# Locating a target effective electron mass among crystals that contain germanium

Among 11 crystals that contain germanium, the one with an effective electron mass of 0.233 mₑ, within 0.010 mₑ, was sought. The effective electron mass was calculated for one candidate at a time at the PBEsol level with the unnamed code. The minimum direct gap of each candidate, as known from earlier calculations, is listed in the following table.

| candidate | minimum direct gap (eV) |
|---|---|
| Ge3Sn3N8 (Imm2) | 0.49 |
| Si3Ge3N8 (Pm) | 3.30 |
| In2SiGeO7 (Cm) | 2.50 |
| ZrSiGe2O6 (Pmm2) | 2.25 |
| Na2GeO2 (P2_12_12_1) | 2.71 |
| Mg2SiGeN4 (Pc) | 3.61 |
| Zr3Ge3N8 (Imm2) | 1.15 |
| SiGe6O8 (F-43m) | 2.47 |
| MgCdGeSnO6 (R3) | 1.65 |
| In2Ge2O7 (C2/m) | 1.99 |
| ZrSi3Ge2N8 (Pm) | 2.54 |

Among crystals that contain germanium, a larger minimum direct gap has been found in earlier results to go mostly with a larger effective electron mass, and the selection was guided accordingly. The first candidate was ZrSi3Ge2N8, for which an effective electron mass of 0.562 mₑ was obtained. A crystal with a smaller minimum direct gap was required, since the result was too high. For MgCdGeSnO6, with 1.65 eV, the calculation yielded 0.229 mₑ. Agreement within the tolerance was thereby obtained, and the search among the crystals was ended after two runs.